The task is to find, among 12 crystals that contain niobium, one whose density of states near the Fermi level is 0.97 states/eV per atom to within 0.03 states/eV per atom. Each candidate is calculated in turn with LAK in VASP 6.6.1. Keep in mind that the structures were not relaxed with the same method: the relaxation was done with LDA. The table below lists the mean atomic mass of each candidate, which is already known.

```
candidate	structure	mean atomic mass (u)
Sr2NbPbO6	P4/mmm	57.13
Lu2ScNb	Pmm2	121.95
NbRuO4	Cmmm	43.00
NbO2	rutile	41.63
NbCo6Mo	P4/mmm	67.81
La2ScNb	Pmm2	103.92
Y2ScNb	Pmm2	78.92
NbNi4Ge3	Pm	68.20
TaNbCo6	P4/mmm	78.43
Sr2NbSnO6	P4/mmm	48.29
TaNbRu6	P4/mmm	110.03
HfNbCN	R3m	74.35
```

For crystals that contain niobium, earlier results give a useful rule: the mean atomic mass and the density of states near the Fermi level mostly rise together, so a higher mean atomic mass points to a higher density of states near the Fermi level. We let this guide the search.

We begin with NbCo6Mo, which gives 0.78 states/eV per atom. To bring the result up, we pick a crystal with a higher mean atomic mass, namely Y2ScNb at 78.92 u. The calculation gives 0.97 states/eV per atom. This result agrees with 0.97 states/eV per atom within the tolerance, and the search ends with this crystal after two runs.